**Setting the mean nearest-neighbour distance of BaSrRu2O6 (Fm-3m) by pressure**

We looked for the pressure that brings the mean nearest-neighbour distance of BaSrRu2O6 (Fm-3m) to 2.150 Å (tolerance 0.002 Å), calculating with PBE in VASP. We can carry out calculations at 0, 2, 4 and 8 GPa, and at no other settings.

A first calculation at 0 GPa yields 2.167 Å. At this stage the value is too high. Given that pressure usually brings the atoms closer together, the next setting is 2 GPa, at 2.159 Å. From the last two runs, a linear estimate gives roughly 4.2 GPa. The run at 4 GPa, the closest available, yields 2.151 Å. That falls within the tolerance, which ends the search after three runs.

The table below summarises each run in turn, in the order carried out.

```
pressure (GPa),mean nearest-neighbour distance (Å)
0,2.167
2,2.159
4,2.151
```